Among 13 crystals with the rock-salt structure, we want one whose volume per atom comes to 36.74 Å³, within 1.00 Å³. The calculations use BLYP+D4 in VASP, one candidate at a time.

The table below lists the mean atomic mass of each candidate, which we already know.

| candidate | mean atomic mass (u) |
|---|---|
| WC | 97.93 |
| AlN | 20.49 |
| InP | 72.90 |
| LaTe | 133.25 |
| CaO | 28.04 |
| InTe | 121.21 |
| TlF | 111.69 |
| HfN | 96.25 |
| PbTe | 167.40 |
| GaN | 41.87 |
| EuS | 92.01 |
| TaN | 97.48 |
| MnO | 35.47 |

Earlier results tell us something useful about crystals with the rock-salt structure: when the mean atomic mass is higher, the volume per atom is mostly larger as well. This guides which candidate we pick.

For TaN, the first one we try, the volume per atom is 10.88 Å³.

Since the result is too low, the next candidate should have a higher mean atomic mass. We take PbTe (167.40 u) and get 37.12 Å³.

This crystal meets the target of 36.74 Å³, so no more candidates need to be checked. In total the search took two runs.